Calculations with PBE in VASP were used to find the share of Ti replaced by C at which TiO2 (P6_222) attains a lattice parameter c of 4.717 Å, within 0.080 Å. Results can be obtained at 0, 33.3, 66.7 and 100 %, and at no other settings.

At 0 %, the first calculation yielded 6.324 Å. Since the first run, at the outermost setting, gave too high a value, only one direction was left open. Accordingly, 66.7 % was examined next, and 5.398 Å was obtained.

The direction proved correct but the step too small, and a further run at 100 % gave 4.663 Å. With this, the target was reached to within the tolerance after three runs in total. Between the runs, exactly 4.717 Å is reached by interpolation at about 97.6 %.